There are 8 crystals that contain boron to choose from. We want one whose density of states near the Fermi level is 0.31 states/eV per atom, to within 0.01 states/eV per atom. The density of states near the Fermi level is calculated for each candidate in turn, with GPAW 26.7.0 at the PW91 level. We did not relax the structures again here. They had already been relaxed with PBE.

The table below gives the known mean atomic mass of each candidate.

| candidate | structure | mean atomic mass (u) |
|---|---|---|
| MnBO3 | R-3c | 23 |
| Nb3B4 | Immm | 46 |
| NbRuB | P-62m | 68 |
| Mn2AlB2 | Cmmm | 32 |
| LuNi2B2C | I4/mmm | 54 |
| InBSbAs | Pmm2 | 81 |
| MnCoB8 | P2/m | 20 |
| CrMoB8 | C2/m | 23 |

In earlier results for crystals that contain boron, candidates whose mean atomic mass is higher mostly have a density of states near the Fermi level that is higher. We rely on this when choosing.

We start with CrMoB8. The result is 0.11 states/eV per atom. The result is below the target. The next candidate should have a higher mean atomic mass. We take Nb3B4, whose mean atomic mass is 46 u, and get 0.31 states/eV per atom. This crystal meets the target of 0.31 states/eV per atom within the tolerance. We stop here, after two runs.